**Screening crystals that contain potassium by formation energy**

Among 9 crystals that contain potassium, the aim is to find one with a formation energy of -2.281 eV/atom, within 0.090 eV/atom, by calculating the formation energy with PBE in the unnamed plane-wave code for one candidate after another. For every candidate the mean atomic mass is already known, as listed below.

| candidate | structure | mean atomic mass (u) |
|---|---|---|
| KBa3Ru2O9 | P6_3/mmc | 53.1 |
| RbKHo2S4 | C2/m | 72.8 |
| K4PtMoF12 | R-3m | 37.5 |
| KHf2AlO6 | Fm-3m | 51.9 |
| KNaIn7 | P3m1 | 96.2 |
| KYHf2O6 | Fm-3m | 58.1 |
| Cs3KPt2C4 | P3m1 | 87.6 |
| KAgPdBr4 | Pmmm | 81.9 |
| RbK3Ni2O4 | Amm2 | 38.4 |

For crystals that contain potassium, earlier results indicate that the formation energy is mostly higher where the mean atomic mass is higher. The search uses this as a guide.

For KAgPdBr4, the first candidate, the result is -0.769 eV/atom.

With the result above the target, KHf2AlO6 is chosen for its lower mean atomic mass of 51.9 u. It gives -2.270 eV/atom.

The crystal thus meets the target within the tolerance, and the search ended.